The task is to pick out, from 10 crystals of three elements, one that has a band gap of 5.5 eV within 0.1 eV. We calculate the band gap for a single candidate at a time with MS2, run in GPAW 26.7.0. For these calculations we started from crystal structures that had been relaxed with PBEsol.

To guide the search, we use the mean atomic mass, which is already known for every candidate and is listed in the following table.

```
candidate         mean atomic mass (u)
TaSiC2 (R3m)                     58.26
LiAgCl2 (P4/mmm)                 46.43
YAlN2 (P3m1)                     35.98
Sr6Ca3La5 (Pm)                   95.75
RbAlBr4 (P2_1/c)                 72.01
LiGaTe2 (I-42d)                  82.97
ZnTeO4 (F-43m)                   42.83
LuAl3O6 (R3)                     35.19
Ga2TeS (R-3m)                    74.78
AlGa2P3 (Imm2)                   43.23
```

For crystals of three elements, earlier results suggest that a higher mean atomic mass usually goes together with a smaller band gap. This gives us a useful hint about which candidate to try next.

1. We begin with TaSiC2, whose band gap comes out as 0.0 eV.
2. The result is too low. Following our rule, we turn to LuAl3O6, which has a lower mean atomic mass of 35.19 u, and obtain 5.5 eV.

With this result we have found the crystal we were after, and no further calculations are needed. In total, the search for 5.5 eV took two runs.